Among 15 crystals that contain hafnium, one with a longitudinal speed of sound of 3.7 km/s within 0.1 km/s is sought. PET-MAD-S 1.6 calculations in UPET treat one candidate at a time.

For each candidate, the volume per atom is known from earlier calculations:

```json
[
  {"candidate": "Hf2NbVN4 (P-6m2)", "volume per atom (Å³)": 10.54},
  {"candidate": "HfTi3Si2Ge2 (Pm)", "volume per atom (Å³)": 15.97},
  {"candidate": "HfTiGe2 (Amm2)", "volume per atom (Å³)": 17.12},
  {"candidate": "Hf3MoN4 (Cmmm)", "volume per atom (Å³)": 11.23},
  {"candidate": "ZrHfSi2 (Pmn2_1)", "volume per atom (Å³)": 17.31},
  {"candidate": "HfNb2VN4 (P-6m2)", "volume per atom (Å³)": 10.36},
  {"candidate": "HfCd2GeO6 (R3)", "volume per atom (Å³)": 12.16},
  {"candidate": "Hf3Pt4Si (Pm)", "volume per atom (Å³)": 17.74},
  {"candidate": "ZrHf4CN4 (Imm2)", "volume per atom (Å³)": 11.94},
  {"candidate": "Zr3HfSi8 (P-1)", "volume per atom (Å³)": 16.57},
  {"candidate": "HfNbN2 (P6_3/mmc)", "volume per atom (Å³)": 11.18},
  {"candidate": "HfTi3C4 (P4/mmm)", "volume per atom (Å³)": 10.85},
  {"candidate": "ZrHf3CN3 (Pmm2)", "volume per atom (Å³)": 12.00},
  {"candidate": "Hf3NbN4 (C2/c)", "volume per atom (Å³)": 11.48},
  {"candidate": "Zr2HfAl2N5 (R-3m)", "volume per atom (Å³)": 10.60}
]
```

The candidates are crystals that contain hafnium. Earlier results for crystals that contain hafnium indicate that a larger volume per atom mostly comes with a lower longitudinal speed of sound, and this guides which candidate is tried.

The first candidate is HfTi3C4, with a longitudinal speed of sound of 8.1 km/s. Above target, so a larger volume per atom is needed. ZrHfSi2, at 17.31 Å³, gives 5.7 km/s. This is too high, so a crystal with a larger volume per atom is next: Hf3Pt4Si, with 17.74 Å³. It gives 3.7 km/s. This matches the target of 3.7 km/s within the tolerance, so the crystal is the one looked for.